### Tuning the volume per atom of VSnSe4 (P-3m1) by strain along [11-20] under uniaxial stress

For VSnSe4 (P-3m1), the volume per atom depends on the strain along [11-20] under uniaxial stress. Using PBE+D3(BJ) in the unnamed code, we search for the strain along [11-20] under uniaxial stress that gives 22.256 Å³, within 0.010 Å³. Consider only -1.5, -0.75, 0, +0.75 and +1.5 %, since runs at any other setting are not possible here.

At 0 %, the calculation yields 22.382 Å³. With the value too high, the next setting is chosen on the side indicated by the fact that stretching a crystal usually gives it more volume. This is -1.5 %, and the result is 22.259 Å³. The target is met at -1.5 %, where the calculation gives 22.259 Å³. This required two runs.